Among 13 crystals that contain gallium, one with a formation energy of -1.818 eV/atom is sought. The tolerance is 0.060 eV/atom. Candidates are calculated one after the other with MACE-MPA-0 in MACE. For each candidate, the mean nearest-neighbour distance is known from previous calculations. The table collects these values.

| candidate | structure | mean nearest-neighbour distance (Å) |
|---|---|---|
| Ga5Sb4As | Imm2 | 2.612 |
| GaInCd4O6 | P2/m | 2.229 |
| GaInAsP | Pmm2 | 2.508 |
| Al2GaBiO6 | R3 | 1.956 |
| AlGaIn6P8 | Pm | 2.508 |
| ScGaN2 | R3m | 2.013 |
| Al3Ga2Sb4As | R3m | 2.621 |
| Ga2Fe | P4/mmm | 2.533 |
| CsGaSeO | Pmm2 | 2.323 |
| Al2GaP3 | P3m1 | 2.378 |
| Al2GaIn3O9 | P-3m1 | 1.978 |
| Ga3Ni9C | P4/mmm | 2.250 |
| Ba3GaO | Pm-3m | 2.962 |

The candidates are crystals that contain gallium. For such crystals that contain gallium, earlier results link a larger mean nearest-neighbour distance with a higher formation energy in most cases. The choice relies on this link.

1. The search starts with AlGaIn6P8. The result is -0.280 eV/atom.
2. The result is too high. Next comes Al2GaBiO6, with a smaller mean nearest-neighbour distance of 1.956 Å. Its value is -2.318 eV/atom.
3. A straight line through the last two results puts the target at a mean nearest-neighbour distance of about 2.091 Å. Of the remaining candidates, ScGaN2 comes nearest, at 2.013 Å. It gives -1.020 eV/atom.
4. The result is above the target. So a crystal with a smaller mean nearest-neighbour distance comes next: Al2GaIn3O9, at 1.978 Å. It yields -1.792 eV/atom.

The match is found. The search ends here, after four runs.